We look for a crystal among 12 crystals of space group Cm whose band gap is 0.6 eV, to within 0.1 eV. Candidates are calculated one by one with AM05 in Quantum ESPRESSO. The crystal structures were relaxed beforehand with a different method, PBEsol. The following table lists the known mean atomic mass of each candidate.

```json
[
  {"candidate": "Al5Sb2As2P", "mean atomic mass (u)": 56},
  {"candidate": "AsP2N5", "mean atomic mass (u)": 26},
  {"candidate": "AlGa5As6", "mean atomic mass (u)": 69},
  {"candidate": "Mg2ZnHgTe2S2", "mean atomic mass (u)": 79},
  {"candidate": "YAlGaN3", "mean atomic mass (u)": 38},
  {"candidate": "GaInAsP", "mean atomic mass (u)": 73},
  {"candidate": "Sn4Te3S5", "mean atomic mass (u)": 85},
  {"candidate": "AlGa5N6", "mean atomic mass (u)": 38},
  {"candidate": "La4Se3SO4", "mean atomic mass (u)": 74},
  {"candidate": "Zn3HgTe2S2", "mean atomic mass (u)": 90},
  {"candidate": "AlGa5P6", "mean atomic mass (u)": 47},
  {"candidate": "Ga3InAs4", "mean atomic mass (u)": 78}
]
```

Earlier results for crystals of space group Cm show that those with a higher mean atomic mass mostly have a smaller band gap. This guides the choice of the next candidate.

For the first candidate, Ga3InAs4, the band gap comes out as 0.0 eV. Too low. Moving to a lower mean atomic mass, the search takes AlGa5As6, at 69 u, which returns 0.6 eV. This crystal is the one the search was for. It took two runs to find it.